### Screening crystals that contain phosphorus by density

The task: find, among 12 crystals that contain phosphorus, a crystal whose density is 4.88 g/cm³, within 0.07 g/cm³. Each candidate gets its own GFN1-xTB calculation in tblite. The table lists the mean atomic mass of each candidate, which we already know.

\begin{tabular}{lrr}
\hline
candidate & structure & mean atomic mass (u) \\
\hline
Al7Sb2P5 & R3m & 42 \\
AlB3PN3 & Imm2 & 17 \\
Ga2In3As2P3 & Cm & 73 \\
GaIn3P4 & R3m & 67 \\
AlGaAsP & P3m1 & 51 \\
AlB3P2N2 & Cm & 19 \\
Al5As3P2 & Imm2 & 42 \\
Ga3In4AsP6 & R3m & 66 \\
Al2Ga2SbAs2P & Aem2 & 62 \\
Al5InP6 & C222 & 36 \\
B4PN3 & Cm & 15 \\
AlGa2InAsP3 & Imm2 & 56 \\
\hline
\end{tabular}

The choice follows a trend seen in earlier results for crystals that contain phosphorus. Those with a higher mean atomic mass mostly have a higher density.

For AlB3PN3, our first candidate, the density is 2.47 g/cm³.

The value is too low. Next comes Ga2In3As2P3, whose mean atomic mass of 73 u is higher, and it gives 4.83 g/cm³.

This is the crystal we are looking for, so the search stops here.